## Search over pressure for a specified lattice parameter a of Sr2Ti3PbO9 (P4/mmm)

The aim is to find the pressure that brings the lattice parameter a of Sr2Ti3PbO9 (P4/mmm) to 3.934 Å, within a tolerance of 0.006 Å. The calculations are carried out with PET-OMat-S in UPET 0.3.1. It should be recorded that runs were possible at 0, 4, 8 and 16 GPa and at no other settings.

Starting at 0 GPa, the calculation yielded 3.952 Å. It is known that pressure usually shortens the lattice parameters. As the present value is too high, the search moved to 4 GPa, which gave 3.922 Å. No available setting gives a result within the tolerance. The two settings on either side of the target of 3.934 Å are 0 GPa and 4 GPa, and the closer of them is 4 GPa, which gave 3.922 Å. Linear interpolation between their results indicates a setting of about 2.4 GPa.